**The formation energy of crystals of space group P1 and the choice of a candidate**

Which of 11 crystals of space group P1 has a formation energy of -2.22 eV/atom, within 0.09 eV/atom? The formation energy is calculated with PBEsol in VASP 6.6.1 for one candidate at a time.

The table below lists the volume per atom of each candidate, taken from calculations made earlier.

| candidate | volume per atom (Å³) |
|---|---|
| Si4SnC | 18.0 |
| ZrSi3Ge2O12 | 14.2 |
| Al3Ga2InAs4P2 | 22.8 |
| AlGa2InSb3P | 27.9 |
| Pd3Pt5Se8 | 19.5 |
| Mg3Zn2CdO6 | 12.5 |
| SiSeS | 23.6 |
| K4ZnCd3O6 | 17.3 |
| ZnCd5W2N8 | 14.6 |
| ScGa2InN4 | 13.0 |
| Li4AlGa3O8 | 10.6 |

Previous results for crystals of space group P1 show volume per atom and formation energy rising mostly together, those with a larger volume per atom having a higher formation energy. This guides the selection.

Mg3Zn2CdO6 is taken first, with a result of -2.02 eV/atom. Too high a result calls for a smaller volume per atom. The choice falls on Li4AlGa3O8, whose volume per atom is 10.6 Å³, and it gives -2.28 eV/atom. The value matches -2.22 eV/atom within the tolerance, so this is the crystal sought.